### Finding the biaxial strain in the (110) plane at which BaTiO3 (P4mm) reaches a given minimum direct gap

The target is a minimum direct gap of 2.53 eV for BaTiO3 (P4mm), with a tolerance of 0.01 eV. The setting to be varied is the biaxial strain in the (110) plane. All runs use rSCAN in Quantum ESPRESSO. Each structure had first been relaxed with a different method, r2SCAN. The choice of setting is limited. A run can be made at -2.4, -1.6, -0.8 and 0 % only.

The first run, at 0 %, gives 2.81 eV. The value from the first run is too high. That run used the outermost setting, so nothing lies further in that direction. We therefore turn to -1.6 %, and obtain 2.64 eV. On a linear estimate, the target lies at about -2.64 %. The nearest setting we can use is -2.4 %. There the value is 2.54 eV. That value falls within the tolerance, and the search stops here.